We sought, among 14 crystals of space group R-3m that contain carbon, a crystal with a mean nearest-neighbour distance of 2.2262 Å to within 0.0080 Å. Candidates were calculated one after another with PET-MAD-S 1.6 using UPET.

For all candidates, the mean atomic mass is known in advance, as listed below.

| candidate | mean atomic mass (u) |
|---|---|
| Ta2SiC | 100.5 |
| Ti5CN4 | 30.7 |
| TaAlC2 | 58.0 |
| Sc4C3 | 30.8 |
| Tl2CS | 113.2 |
| Mo2SiC | 58.0 |
| V2GaC | 45.9 |
| ScNbC2 | 40.5 |
| Ti2Ta3V2C7 | 58.9 |
| Tl4C3 | 121.9 |
| Ta4NbC5 | 87.7 |
| CaCN2 | 20.0 |
| Ga13C2 | 62.0 |
| ZrV3C4 | 36.5 |

The choice of candidates was guided by earlier results for crystals of space group R-3m that contain carbon, in which a higher mean atomic mass mostly goes with a larger mean nearest-neighbour distance.

We began with CaCN2, for which the mean nearest-neighbour distance is 1.5388 Å. As the result falls short of the target, we turned to a crystal with a higher mean atomic mass, namely Tl4C3 (121.9 u), which yields 2.3231 Å. A straight line through the two most recent results meets the target at a mean atomic mass near 109.3 u. The nearest remaining candidate, Tl2CS with 113.2 u, gives 2.6129 Å. Contrary to the rule of thumb, the result for Tl2CS moved away from the target, indicating that the mean atomic mass is not the only factor. To lower the result, we selected a crystal with a lower mean atomic mass: TaAlC2, at 58.0 u. Its calculation yields 2.1771 Å. Linear estimation from the two most recent results points to a mean atomic mass of about 64.2 u. Among the remaining crystals, Ga13C2, with 62.0 u, is closest and gave 2.1370 Å. The result for Ga13C2 runs counter to the rule of thumb, and the mean atomic mass therefore cannot be the only consideration. To raise the result, we selected a crystal with a higher mean atomic mass: Ta4NbC5, at 87.7 u. Its calculation yields 2.2284 Å. This crystal thus satisfies the target of 2.2262 Å within the tolerance and is the one sought.